# Dependence of the mean nearest-neighbour distance of ZrHf4CN4 (Imm2) on biaxial strain in the (001) plane

This search determines the biaxial strain in the (001) plane that brings the mean nearest-neighbour distance of ZrHf4CN4 (Imm2) to 2.238 Å (tolerance 0.002 Å). Each run is a PBEsol calculation in VASP 6.6.1. Runs are available only at -2.4, -1.6, -0.8 and 0 %.

A first calculation at 0 % yields 2.245 Å. The result so far is too high. Since stretching a crystal usually moves its atoms apart, the next run uses -1.6 %, which gives 2.225 Å. A linear estimate from the last two runs puts the target near -0.56 %. The closest setting available is -0.8 %, and it yields 2.238 Å. The result matches the target of 2.238 Å within the tolerance, so the search stops after three runs.